We want to find the biaxial strain in the (001) plane at which the minimum direct gap of AlB3PN3 (Cm) comes to 1.14 eV, to within 0.03 eV, and use PBEsol calculations in VASP for this purpose. It is worth keeping in mind that the runs are limited to a fixed set of settings, namely 0, +1, +2 and +3 %.

The search begins at 0 %, where the value is 0.88 eV. Since the first run, made at the end of the range, gave a value that was too low, every setting that could raise it lies on the same side. We take +1 % next and find 1.12 eV. The result therefore meets the target of 1.14 eV within the tolerance, and we end the search.